This search targets an elastic constant C44 of 26.28 GPa, within 3.00 GPa, among 10 crystals that contain oxygen. Each candidate is calculated separately with LDA in CP2K. Below, each candidate is given with its formation energy from prior calculations.

```
candidate         structure  formation energy (eV/atom)
ZnSnO2                 I4mm                      -1.448
MgGeO3                  R-3                      -2.401
AlGaIn2O6             P-6m2                      -2.271
Cd2BiSbO6                R3                      -1.298
AlNO4                   I-4                      -1.390
SiO2                 rutile                      -3.056
BPO4                    I-4                      -2.574
Bi2O3                 Fd-3m                      -1.166
Al3BiO6                  R3                      -2.703
YTiO3      cubic perovskite                      -3.383
```

Guided by earlier results for crystals that contain oxygen, in which the elastic constant C44 is mostly lower where the formation energy is higher, the search proceeds accordingly. We start with AlNO4, which gives 33.99 GPa. The value is too high. Next comes Cd2BiSbO6, with a higher formation energy of -1.298 eV/atom, giving 32.26 GPa. The result exceeds the target. We turn to Bi2O3, whose formation energy is higher at -1.166 eV/atom, and obtain 28.35 GPa. With the target of 26.28 GPa met, this crystal is the one sought, found after three runs.